Selecting from crystals of four elements by Young's modulus

The task: find one of 14 crystals of four elements whose Young's modulus is 187 GPa, within 9 GPa. We calculate candidates one by one with MACE-MPA-0+D3(BJ) in MACE.

Earlier work gives us the formation energy for all candidates. The table collects them.

```
candidate    structure  formation energy (eV/atom)
Zn3Cd2HgSe6       P3m1                       −0.54
InAgTeS             C2                       −0.31
BiSbI3Cl3           P3                       −0.94
LuYAl2O6         P-3m1                       −3.51
LaLuNb2O8           C2                       −3.31
SrSn2PbO6         Pmm2                       −2.05
ScBiSb2Te6          Pm                       −0.42
Sc2TaNbO8           Cm                       −3.28
YScHf2O7            C2                       −3.66
ScAlB2N4         P-42m                       −0.96
Mg2Zn4Se5S        P3m1                       −0.88
Ba3ZrHf2O9        Cmmm                       −3.57
Sc2AlGa2N5        C2/m                       −1.14
Mg4HfSiO8        F-43m                       −3.07
```

The choice follows a trend from earlier results for crystals of four elements: a higher formation energy mostly comes with a lower Young's modulus. First we calculate Mg2Zn4Se5S. We get 58 GPa. Below the target. Next comes Mg4HfSiO8, with a lower formation energy of −3.07 eV/atom. It gives 188 GPa. This is within the tolerance of the target, and the search stops after two runs.